# Selecting from crystals that contain mercury by elastic constant C44

Which of 12 crystals that contain mercury reaches an elastic constant C44 of 35.21 GPa, within 3.00 GPa? To answer this, the elastic constant C44 is computed with MACE-MPA-0 in MACE for one candidate at a time. The table below lists the volume per atom of each candidate, as known from earlier calculations.

| candidate | volume per atom (Å³) |
|---|---|
| Mg2ZnHgO4 (P4/mmm) | 11.525 |
| Mg2HgS3 (P3m1) | 24.524 |
| Hg2SeS (P3m1) | 29.065 |
| MgHgGe2As4 (I-4) | 26.086 |
| Mg2Hg2SeS3 (R3m) | 26.120 |
| CaHgGeSe3 (P-6) | 32.924 |
| Mn6Hg2CN (P4/mmm) | 12.874 |
| Mg4HgSe2S3 (R3m) | 25.569 |
| Ni3HgC (Pm-3m) | 11.529 |
| HgGeSb2 (R3m) | 33.366 |
| ZnHgS2 (R3m) | 23.507 |
| Co3HgC (Pm-3m) | 11.361 |

Earlier results for crystals that contain mercury indicate that a larger volume per atom mostly goes with a lower elastic constant C44, and the workflow uses this to choose among the candidates. Starting the search, Mg2HgS3 is calculated first and gives 15.90 GPa. With the last result too low, ZnHgS2 is chosen next for its smaller volume per atom of 23.507 Å³. Its calculation gives 19.06 GPa. This is too low, so the next candidate should have a smaller volume per atom. The choice is Mn6Hg2CN, whose volume per atom is 12.874 Å³, and it gives 86.38 GPa. No crystal found in the search reaches 35.21 GPa, and the workflow therefore closes after three runs. Following the rule used to choose candidates, and in light of the values already computed, the volume per atom of the wanted crystal is expected to lie between 12.874 Å³ and 23.507 Å³. None of the untried candidates does, so the search ends with ZnHgS2's 19.06 GPa as the closest result.